Picking out one of the crystals that contain tin by its volume per atom

The aim is to find, among 15 crystals that contain tin, a crystal whose volume per atom is 8.600 Å³ to within 0.600 Å³. Each candidate is calculated in turn with LAK using VASP. The mean atomic mass, known beforehand for all candidates, is given in the table below.

\begin{tabular}{lr}
\hline
candidate & mean atomic mass (u) \\
\hline
Fe2RuSn (F-43m) & 82.87 \\
Ti2SnPb3O9 (Cmmm) & 65.34 \\
SiSn3C4 (P-43m) & 54.03 \\
ZnGa2SnN4 (Pm) & 47.45 \\
Re3Sn (Pm-3n) & 169.34 \\
BaAl2SnO6 (P4/mmm) & 40.60 \\
HfSnO4 (P-4m2) & 60.20 \\
ScZnAlSnN4 (Pm) & 39.01 \\
SiGeSn2 (P-4m2) & 84.53 \\
TiSnPb2O6 (Imm2) & 67.70 \\
MgSnN2 (R3m) & 42.76 \\
SrSnS3 (cubic perovskite) & 60.50 \\
Si3SnO8 (Immm) & 27.58 \\
Si2Ge4SnPb (I-4) & 84.07 \\
Pt3Sn (Cu3Au type) & 175.99 \\
\hline
\end{tabular}

For crystals that contain tin, earlier results show that the volume per atom is mostly larger where the mean atomic mass is higher, so the search follows that trend.

Starting with ZnGa2SnN4, the calculation gives 12.871 Å³.

That is too high, so the next candidate should have a mean atomic mass that is lower: Si3SnO8, with 27.58 u. It gives 8.971 Å³.

Since this meets the target value 8.600 Å³, the search is finished.